This section determines the strain along [0001] under uniaxial stress at which Zn8TeSe7 (R3m) attains a mean nearest-neighbour distance of 2.479 Å, within 0.002 Å, using Stillinger-Weber calculations carried out in LAMMPS. Calculations are available at -1.5, -0.75, 0, +0.75 and +1.5 % and at no other settings.

The first run, at 0 %, gives 2.464 Å.
With the current result too low, the next step follows from the fact that stretching a crystal usually moves its atoms apart. That step is +0.75 %, and its value is 2.472 Å.
The linear estimate from the last two runs is about +1.41 %, and the nearest available setting, +1.5 %, yields 2.479 Å.
That is close enough to the target of 2.479 Å, so no further run is needed.

Gathered here, in the order of their execution, are all the runs described in this section.

```
strain (%),mean nearest-neighbour distance (Å)
0,2.464
0.75,2.472
1.5,2.479
```